Calculations with LDA in VASP 6.6.1 are used to find the strain along [001] under uniaxial stress at which the volume per atom of Na2Se (antifluorite) equals 24.61 Å³ to within 0.03 Å³. The search is confined to -3, -1.5, 0 and +1.5 %, since runs are possible at these settings only.

The first run, at 0 %, gives 24.42 Å³.

Status: the value is too low. It is known that stretching a crystal usually gives it more volume. Setting +1.5 % lies on the side this indicates, and its result is 24.60 Å³.

That meets the target of 24.61 Å³ within the set tolerance, so no further runs are needed.